Finding the biaxial strain in the (010) plane that gives TaPtTe5 (Cmcm) the density we want

We want the biaxial strain in the (010) plane at which the density of TaPtTe5 (Cmcm) reaches 8.990 g/cm³, within 0.040 g/cm³, and we find it with r2SCAN+D3(BJ) calculations in VASP. The settings we can actually compute are -3, -1.5, 0, +1.5 and +3 %, and that is the full list.

Running first at -1.5 %, we get 8.782 g/cm³. Right now we are too low. Here the physics helps: stretching a crystal usually lowers its density. That points us to -3 %, which gives 8.971 g/cm³. This one lands close enough to 8.990 g/cm³, inside the tolerance, and the search ends.